**Which of the crystals of four elements has the net spin moment per atom we want?**

Among 13 crystals of four elements, the aim is one with a net spin moment per atom of 0.48 μB, give or take 0.04 μB. The net spin moment per atom is calculated with r2SCAN in the unnamed code for one candidate after another.

As a starting point, here is the density of states near the Fermi level of each candidate from earlier calculations.

```json
[
  {"candidate": "Mn2HgIr4Ge", "structure": "R-3m", "DOS within 0.2 eV of the Fermi level (states/eV per atom)": 0.49},
  {"candidate": "Ba2CoMoO6", "structure": "Fm-3m", "DOS within 0.2 eV of the Fermi level (states/eV per atom)": 0.46},
  {"candidate": "ZrNbV2N4", "structure": "P4/mmm", "DOS within 0.2 eV of the Fermi level (states/eV per atom)": 0.50},
  {"candidate": "K2IrMoO6", "structure": "P4/mmm", "DOS within 0.2 eV of the Fermi level (states/eV per atom)": 0.24},
  {"candidate": "Sc2Zn4FeGe2", "structure": "I4/mmm", "DOS within 0.2 eV of the Fermi level (states/eV per atom)": 0.34},
  {"candidate": "Ba2FeMoO6", "structure": "Fm-3m", "DOS within 0.2 eV of the Fermi level (states/eV per atom)": 0.18},
  {"candidate": "Sr2ZrRuO6", "structure": "P4/mmm", "DOS within 0.2 eV of the Fermi level (states/eV per atom)": 0.20},
  {"candidate": "Ti3CrCN3", "structure": "Cm", "DOS within 0.2 eV of the Fermi level (states/eV per atom)": 0.30},
  {"candidate": "CrWAsO", "structure": "P4/nmm", "DOS within 0.2 eV of the Fermi level (states/eV per atom)": 0.27},
  {"candidate": "Fe2Co3Ni2Pt", "structure": "Pmmm", "DOS within 0.2 eV of the Fermi level (states/eV per atom)": 0.65},
  {"candidate": "Ta4Fe2IrOs", "structure": "R-3m", "DOS within 0.2 eV of the Fermi level (states/eV per atom)": 0.62},
  {"candidate": "ZrRuPb2O6", "structure": "Fm-3m", "DOS within 0.2 eV of the Fermi level (states/eV per atom)": 0.28},
  {"candidate": "Ca2LiRuO6", "structure": "I4/m", "DOS within 0.2 eV of the Fermi level (states/eV per atom)": 0.32}
]
```

Guided by earlier results for crystals of four elements, the search relies on the finding that those with a higher density of states near the Fermi level mostly show a larger net spin moment per atom.

Starting with Ca2LiRuO6, the calculation gives 0.10 μB. Since the value is below the target, Ba2CoMoO6 follows, its density of states near the Fermi level of 0.46 states/eV per atom being higher. It returns 0.30 μB. Going by a straight line through the last two results, the target should sit at a density of states near the Fermi level of about 0.59 states/eV per atom. Next comes Ta4Fe2IrOs (0.62 states/eV per atom), giving 0.51 μB. This is the crystal the search was looking for, found after three runs.